**Finding the biaxial strain in its plane that gives WMoSe4 (single layer) the electron affinity we want**

For WMoSe4 (single layer), we look for the biaxial strain in its plane that brings the electron affinity to 4.3 eV, within 0.1 eV. Each run uses PBE in GPAW. We can only run calculations at 0, +1, +2 and +4 %, so those are the settings we have to work with.

At 0 %, our first calculation gives 3.8 eV. Starting at an end of the range, we get a value that is too low. That leaves one direction to search in. +1 % comes next and gives 3.9 eV. A straight line through the last two runs hits the target at about +5.0 %. The nearest setting we can use is +4 %, and it gives 4.3 eV. This one lands close enough to 4.3 eV, inside the tolerance, and the search ends.

The table below lists every run from above, in the order we ran them.

| strain (%) | electron affinity (eV) |
|---|---|
| 0 | 3.8 |
| 1 | 3.9 |
| 4 | 4.3 |